We sought the crystal among 10 crystals of space group Amm2 that contain carbon whose density is 3.33 g/cm³, within 0.40 g/cm³. The density was calculated for one candidate at a time with PBEsol in VASP 6.6.1. The following table lists the mean atomic mass, which is known for every candidate.

| candidate | mean atomic mass (u) |
|---|---|
| TaW2CN2 | 98.1 |
| BaBC7 | 25.8 |
| Ti2NbCN2 | 38.1 |
| VMnC2 | 32.5 |
| Ge3Pb4C | 132.3 |
| Li4SiPCN3 | 14.1 |
| KB3C5 | 14.6 |
| V3CN2 | 32.1 |
| Au2GeCO | 98.9 |
| GaIn2W2C | 113.2 |

The search is guided by a trend seen in earlier results for crystals of space group Amm2 that contain carbon. In these, a higher mean atomic mass is mostly accompanied by a higher density. For the first candidate, Ti2NbCN2, the density came out as 6.38 g/cm³. To lower the result, the next candidate needed a lower mean atomic mass. Li4SiPCN3, with 14.1 u, gave 1.44 g/cm³. A straight line through the last two results puts the target at a mean atomic mass of about 23.3 u. Of the remaining candidates, BaBC7 comes nearest, at 25.8 u, and it gave 3.29 g/cm³. It is therefore the crystal that was looked for. The search required three runs.